For WMo2N3 (P-3m1), the volume per atom should reach 10.06 Å³, give or take 0.01 Å³. The setting varied is the strain along [0001] under uniaxial stress, and each run uses PET-OMat-S in UPET. Runs are available only at the following settings: -1, 0, +1 and +2 %.

The first run, at 0 %, gives 10.10 Å³.

The value so far is too high. Since stretching a crystal usually gives it more volume, the next setting to try is -1 %, and it gives 10.06 Å³. That falls within the tolerance, which completes the search in two runs.